Goal: find the biaxial strain in the (010) plane at which the strain normal to the plane of V2WMoTe8 (Pmm2) reaches 0.463 %, within 0.100 %. We run rev-vdW-DF2 calculations in VASP 6.6.1. The only settings we can calculate are -1.5, -0.75, +0.75 and +1.5 %.

First run at -1.5 %: 1.173 %. The current value is too high. Because a crystal that is stretched in a plane usually gets thinner across it, the search continues with -0.75 % and gets 0.482 %. That lies close enough to 0.463 %, and the search ends after two runs.